This entry searches 13 crystals that contain silicon for a Debye temperature of 335.72 K within 10.00 K, calculating one candidate at a time by PET-OMat-S in UPET 0.3.1. For each candidate, the table gives its volume per atom from earlier calculations.

| candidate | volume per atom (Å³) |
|---|---|
| Co7NiSi8 (R3) | 10.909 |
| Ti2PdIrSi4 (Pm) | 14.661 |
| NiIrSiGe (Pmc2_1) | 14.038 |
| SiGe (Pm) | 21.951 |
| ZrNi6Si4 (P-6m2) | 12.282 |
| La4Mn3FeSi4 (Pmm2) | 20.805 |
| NiRuSi2 (Pmn2_1) | 12.976 |
| NiRu3Si8 (Cmmm) | 14.843 |
| W3Mo2Si10 (C2/m) | 13.633 |
| Hf2NiPtSi4 (Pm) | 15.030 |
| Co2Ni2Si3Ge (Pm) | 12.307 |
| Co2Ni2PdSi10 (Imm2) | 13.581 |
| HfTiMo2Si4 (C2/m) | 15.536 |

Earlier results for crystals that contain silicon show that those with a larger volume per atom mostly have a lower Debye temperature, and I use this to guide the choice.

1. A first calculation, for ZrNi6Si4, gives a Debye temperature of 487.63 K.
2. To bring the value down I take Hf2NiPtSi4, whose volume per atom of 15.030 Å³ is larger. It yields 310.13 K.
3. On a straight line through the last two results the target lies at a volume per atom of about 14.634 Å³, so I go to Ti2PdIrSi4, which comes nearest among the rest at 14.661 Å³. It yields 321.17 K.
4. That is too low, so I turn to a crystal with a smaller volume per atom: NiIrSiGe, whose volume per atom is 14.038 Å³. It gives 363.25 K.

After four runs, I have not found a suitable crystal. The results and the search rule place the volume per atom of the wanted crystal between 14.038 Å³ and 14.661 Å³, and no candidate left untried lies in that interval. The nearest value I obtained was 321.17 K, for Ti2PdIrSi4.